**Which biaxial strain in its plane puts the electron affinity of MoBr2O2 (single layer) where we want it**

The question is at which biaxial strain in its plane the electron affinity of MoBr2O2 (single layer) reaches 5.77 eV, within 0.01 eV. I answered it with optB88-vdW calculations in SIESTA 5.4.2. For this one, runs can be done at -0.5, 0, +0.5 and +1 % and nowhere in between.

A first calculation at 0 % comes out at 5.91 eV. Too high, but a single run doesn't show the trend. A second run at −0.5 % gives 5.99 eV. Fitting a straight line to the last two runs suggests +0.88 %. The closest setting on offer is +1 %, and the result is 5.77 eV. That meets the target within the tolerance, and the search ends here.